Here 13 crystals of two elements are searched for a mean nearest-neighbour distance of 2.712 Å, within 0.020 Å. PBE runs in VASP take them one after another.

Candidates with their known mean atomic mass:

| candidate | mean atomic mass (u) |
|---|---|
| TaAl2 (fluorite) | 78 |
| RhSi (Pnma) | 65 |
| TaCo3 (R-3m) | 89 |
| IrRu (P4/nmm) | 147 |
| NiPt (WC type) | 127 |
| FeCo3 (P-6m2) | 58 |
| NiTc (P4/nmm) | 78 |
| FeSi (P2_13) | 42 |
| Si7C (P3m1) | 26 |
| AlNi (Amm2) | 43 |
| AlCo (P2/m) | 43 |
| TaIn3 (Fm-3m) | 131 |
| SiSn (wurtzite) | 73 |

Earlier results for crystals of two elements show that a higher mean atomic mass mostly goes with a larger mean nearest-neighbour distance. This guides the choice. The first candidate is Si7C. Its mean nearest-neighbour distance comes out as 2.191 Å. The last result is below the target, so the search moves to a higher mean atomic mass. NiPt, with 127 u, gives 2.641 Å. A straight line through the last two results puts the target at a mean atomic mass of about 143 u. Closest among those left is IrRu (147 u), which gives 2.701 Å. That matches 2.712 Å within the tolerance, so this is the crystal.